The aim is the pressure that brings the mean nearest-neighbour distance of LaYAl2O6 (Imm2) to 1.9505 Å, within 0.0020 Å. Calculations with r2SCAN in VASP answer this. The accessible settings are limited to 0, 3, 6, 9 and 12 GPa.

A first run at 3 GPa gives 1.9738 Å. 6 GPa is chosen next because the value is too high and pressure usually brings the atoms closer together. It gives 1.9652 Å. From a straight line through the last two results, the target lies at about 11.1 GPa. We run at 12 GPa, the nearest setting available, and obtain 1.9496 Å. This is within tolerance of the target, and the search ends.